We look for the share of Sn replaced by Al that gives Sn (diamond) a lattice parameter a of 6.4728 Å, to within 0.0040 Å. Each run is an HSE06 calculation in the unnamed code. For this search, the available settings are 0, 3.12, 6.25 and 12.5 %. Values in between cannot be calculated.

First try: 3.12 %. This gives 6.5305 Å. That is too high. One run does not show which way to go. So a second run follows at 0 %. It gives 6.5560 Å.

Next comes a linear estimate. The last two runs point to about 10.2 %. At 12.5 %, the closest setting, the result is 6.4712 Å. The result matches 6.4728 Å within the tolerance. We stop here.

The table below lists every run described above, in the order in which it was made.

<table>
<tr><th>share replaced (%)</th><th>a (Å)</th></tr>
<tr><td>3.12</td><td>6.5305</td></tr>
<tr><td>0</td><td>6.5560</td></tr>
<tr><td>12.5</td><td>6.4712</td></tr>
</table>